Calculations with MS2 in VASP were used to find the biaxial strain in the (100) plane that brings the minimum direct gap of B2SbAs (P-4m2) to 0.890 eV within 0.020 eV. All crystal structures were relaxed beforehand with PBEsol. The computed settings are restricted to 0, +1, +2 and +3 %.

Starting at +2 %, the calculation gives 0.949 eV. Too high. With only one run, the direction is unknown, so 0 % was tried next. The result is 1.078 eV.

A linear estimate based on the last two runs gives about +2.9 %. Of the available settings, +3 % is closest. It yields 0.858 eV. The results at the neighbouring settings +2 % and +3 % enclose the target of 0.890 eV, and both miss it by more than the tolerance. The closest value, 0.858 eV, belongs to +3 %. Linear interpolation places the target near +2.6 %.